# Finding a target volume per atom among crystals of space group R-3m

The question here is which of 12 crystals of space group R-3m reaches a volume per atom of 16.560 Å³, within 0.600 Å³. Candidates are calculated one after the other with MACE-MPA-0, using MACE. Below, the candidates are listed with their mean atomic mass, which did not need to be calculated for the search.

| candidate | mean atomic mass (u) |
|---|---|
| Ta8C5 | 116 |
| Y2Sc3N5 | 38 |
| ZnSn3S4 | 69 |
| Li4GaIn2As | 50 |
| HfSn3Se4S4 | 82 |
| Cd5Se2S3 | 82 |
| Al2PN | 25 |
| ZrHfC2 | 73 |
| AgAu | 152 |
| SnPb | 163 |
| Cu2H3ClO3 | 24 |
| Hg2SeS | 128 |

The choice of candidates is guided by earlier results for crystals of space group R-3m. In these, a higher mean atomic mass has mostly come with a larger volume per atom.

The search starts with Al2PN, whose volume per atom turns out to be 11.838 Å³. To bring the result up, the search picks a crystal with a higher mean atomic mass: ZnSn3S4 (69 u). It gives 22.786 Å³. To bring the result down, the search picks a crystal with a lower mean atomic mass: Y2Sc3N5 (38 u). It gives 12.839 Å³. By a linear estimate from the last two results, the target corresponds to a mean atomic mass near 50 u. The closest remaining candidate is Li4GaIn2As (50 u), which yields 17.910 Å³. The closest result in this search was 17.910 Å³, for Li4GaIn2As. According to the results and the rule used to choose candidates, the wanted crystal would need a mean atomic mass between 38 u and 50 u. Among the candidates not yet tried, none lies in that range, so the search closes without a match.